At which share of Ti replaced by Zr does the formation energy of MgTi2O5 (Cmcm) come to −3.44 eV/atom, within 0.01 eV/atom? We answer this with r2SCAN calculations in the unnamed code. Runs are available at 0, 25, 50, 75 and 100 % and at no other setting.

We start at 0 % and obtain −3.28 eV/atom.

With the first run at an end setting already too high, the search continues in the one direction left open. It tries 50 % and obtains −3.37 eV/atom.

Drawing a straight line through the last two results places the target near 89 %. We take 100 %, the nearest setting we can use, and obtain −3.50 eV/atom.

A straight line through the last two runs reaches the target at about 77 %. The nearest available setting, 75 %, gives −3.43 eV/atom.

The result lies within the tolerance, which ends the search after four runs.